Which of 12 crystals that contain barium has an effective electron mass of 0.31 mₑ, within 0.01 mₑ? To find out, we calculate the effective electron mass with PBE+D3(BJ) in SIESTA for one candidate after another. We already have the band gap of every candidate from earlier calculations. These values are:

```
candidate,band gap (eV)
BaCl2 (fluorite),5.80
BaAuTeF (P4/nmm),0.92
KBaNaSnO4 (P-1),1.31
BaSnF4 (P4/nmm),3.56
Ba2NaLiBi2 (P-62m),0.52
BaLiTeF (P4/nmm),2.89
BaSr2Sn3O9 (P-3m1),0.48
K3Ba2NaSn2O8 (P1),1.46
KBa2Na3Sn2O8 (P1),1.42
Ba2NaLiAs2 (P-62m),0.75
BaLiP (P-62m),0.72
Ba2NaLiP2 (P-62m),0.78
```

Earlier results for crystals that contain barium show that those with a larger band gap mostly have a larger effective electron mass. This guides the choice of the next candidate.

The first candidate is Ba2NaLiAs2, whose effective electron mass comes out at 0.23 mₑ. The value lies below the target. The next candidate, K3Ba2NaSn2O8, has a larger band gap of 1.46 eV and yields 0.36 mₑ. The last two results, joined by a straight line, suggest a band gap of about 1.19 eV. Among those left, KBaNaSnO4 (1.31 eV) is closest. The result is 0.34 mₑ. The result lies above the target, so the search moves to a smaller band gap. BaAuTeF, at 0.92 eV, gives 0.35 mₑ. Contrary to the rule of thumb, BaAuTeF takes us further from the target. The band gap clearly does not decide everything, and we carry on. Since the result exceeds the target, the next choice is Ba2NaLiP2, whose band gap of 0.78 eV is smaller. It yields 0.31 mₑ. This crystal is the one the search was for. It took five runs to find it.